## Choosing the share of In replaced by Ga that gives Al2In3As4P (Cm) a wanted band gap

For Al2In3As4P (Cm), where does the band gap hit 1.169 eV, to within 0.030 eV, as we vary the share of In replaced by Ga? We find out with r2SCAN in GPAW 26.7.0. The crystal structures were relaxed beforehand with PBE, and these calculations start from those structures. Now, runs can be done at 0, 33.3, 66.7 and 100 %, but not at any other setting.

Our opening run at 100 % yields 1.541 eV. The first run lay at the limit of the available settings, and its value is too high. Of the settings left, 33.3 % is taken next. The result is 0.994 eV.

Following a straight line through the last two results lands us near 55 %. Running at the closest setting, 66.7 %, we get 1.186 eV. That is within the tolerance of the target, so the search stops here.